This memo tracks a search over 11 crystals of space group R3. Target band gap: 1.3 eV, within 0.1 eV. Runs use PBE in FLEUR MaX-R8.1, one crystal at a time. The mean atomic mass of each candidate is already known:

\begin{tabular}{lr}
\hline
candidate & mean atomic mass (u) \\
\hline
ScAlGaBiO6 & 45 \\
LuGa2InO6 & 53 \\
CoNi3Sn4 & 89 \\
TaNbMoP3 & 77 \\
Cd2GeSnO6 & 51 \\
Al2GaInS6 & 43 \\
AlBi3O6 & 75 \\
MgZnSiGeO6 & 29 \\
Cr2BiSbO6 & 53 \\
Na2NbSbO6 & 36 \\
Fe2RuBiO6 & 52 \\
\hline
\end{tabular}

Guide for the choice: among crystals of space group R3, a higher mean atomic mass has mostly come with a smaller band gap in earlier results.

First candidate: Cd2GeSnO6. Its band gap is 0.6 eV. Too low. Next is a crystal with a lower mean atomic mass: Al2GaInS6, at 43 u. It gives 1.3 eV. That matches the target of 1.3 eV. This is the crystal sought.